## Tuning the density of H3C4S2NO (P-1) by pressure

For H3C4S2NO (P-1), the pressure is varied until the density is within 0.02 g/cm³ of 1.81 g/cm³. The runs use rVV10 in the unnamed plane-wave code. The available settings are limited to 0, 2, 4 and 6 GPa.

At 2 GPa, the first calculation gives 1.98 g/cm³. So far the result is too high. It is known that pressure raises the density. This points to 0 GPa as the next setting, and it gives 1.80 g/cm³. The value falls inside the tolerance, which ends the search.